Calculations with PET-MAD-S 1.6 in UPET, carried out for one candidate at a time, are used to find which of 15 crystals of four elements has a volume per atom of 14.5 Å³ within 0.6 Å³. The candidates and their previously known mean atomic mass are as follows.

```
candidate           mean atomic mass (u)
Al6GaSbAs6 (Cm)                    57.35
AlIn3SbP3 (Aem2)                   73.27
Al3GaSb2As2 (Pm)                   68.00
Hf2H4SeS (P4/mmm)                  59.01
RbInPbP2 (P-4m2)                   93.89
Ti2Al2CN (Imm2)                    29.29
KLaTi2O6 (Amm2)                    36.97
B4SbAs2P (R3m)                     43.23
In4B2As3P3 (Cm)                    66.55
Au4Pb2SbAs3 (Cm)                  154.88
HfCoSi2Ge2 (R3m)                   73.14
ZrVCN (P4/mmm)                     42.05
Sr2ZrTiO6 (P4/mmm)                 41.03
HfTaCN (P4/mmm)                    96.36
Ti6VW3Si6 (P312)                   66.14
```

In earlier work on crystals of four elements, crystals with a higher mean atomic mass were mostly found to have a larger volume per atom. The search uses this tendency to select candidates.

Al3GaSb2As2 is taken first and gives 26.0 Å³.

This is too high, so a crystal with a lower mean atomic mass is taken next: Ti2Al2CN, whose mean atomic mass is 29.29 u. It gives 12.2 Å³.

By a linear estimate, the target corresponds to a mean atomic mass of about 35.74 u. KLaTi2O6, whose mean atomic mass of 36.97 u is nearest among the remaining candidates, yields 11.9 Å³.

The result for KLaTi2O6 moved away from the target, contrary to the rule of thumb, so the mean atomic mass does not determine the outcome alone. The search continues. Since the result is too low, B4SbAs2P is chosen next for its higher mean atomic mass (43.23 u). Its calculation yields 14.3 Å³.

This crystal is therefore the one sought, and the search ends.